Which of 10 crystals of space group Cm has a band gap of 4.0 eV, within 0.1 eV? The band gap is computed one candidate at a time with HSE06 in VASP. All structures had been relaxed with PBEsol before these runs. The mean atomic mass is already known for each candidate:

```
candidate	mean atomic mass (u)
Mg2ZnHgTe4	103
ScAl4InN6	29
CsK3SeS5	49
Sc2TiSiO7	25
BaSr3Mg2P3Cl3	54
MgZnCd2Te4	103
Al6SbAs4P	51
K3Na3Cu6As4	54
Ta3VO10	54
AlGa3In2P6	54
```

The choice uses a trend from earlier results for crystals of space group Cm: where the mean atomic mass is higher, the band gap is mostly smaller.

First up: Al6SbAs4P, giving 1.9 eV. Fell short. Next, Sc2TiSiO7, whose mean atomic mass is lower at 25 u, gives 5.9 eV. A straight line through the last two results puts the target at a mean atomic mass of about 37 u. Closest among those left is ScAl4InN6 (29 u), which gives 3.7 eV. The search stops here with no candidate found. Both the data so far and the guiding rule point to a mean atomic mass between 25 u and 29 u. No untried crystal has one in that range. The closest after three runs was the value for ScAl4InN6, 3.7 eV.